Using PBEsol in the unnamed plane-wave code, I searched for the uniaxial strain along z at which CsSnI3 (cubic perovskite) has an energy above the undeformed crystal of 5.0 meV/atom, within 0.2 meV/atom. The answer has to come from runs at +0.6, +1.2, +1.8, +2.4 and +3 %, as I cannot run at any other setting.

I started at +1.8 %, which gives 1.9 meV/atom.

The current value is too low. From physics, the energy rises as the crystal is deformed further. The next setting is therefore +3 %, and there the value is 5.1 meV/atom. I accepted this value, since it lies within the tolerance, and made no further runs.